The goal is an elastic constant C11 of 526 GPa for Re (hcp), within 2 GPa. We look for the pressure that gives it. The runs use PET-OMAD-S in UPET 0.3.1. The catch is that runs exist for 0, 2, 4 and 8 GPa and for nothing in between.

We start at 0 GPa. The result is 509 GPa. At the extreme setting used first, the computed value is too low. The remaining settings lie on a single side, and 2 GPa is taken next. It gives 516 GPa. Draw a straight line through the last two runs. It hits the target at about 4.9 GPa. The nearest setting we can use is 4 GPa, and it gives 525 GPa. That is close enough to the target. The search took three runs.